# Reaching a set density in ZnSnO3 (R-3) by varying the strain along [0001] under uniaxial stress

Which strain along [0001] under uniaxial stress puts the density of ZnSnO3 (R-3) at 6.91 g/cm³, within 0.01 g/cm³? Calculations with rigid-ion Morse in LAMMPS 22 Jul 2025 settle it. Runs are only available at -1, -0.5, 0, +0.5 and +1 %.

A first run at -0.5 % gives 6.89 g/cm³. Stretching a crystal usually lowers its density. With the current value too low, that points to -1 %, and the run there gives 6.91 g/cm³. That meets the target of 6.91 g/cm³ within the tolerance, so no further runs are needed.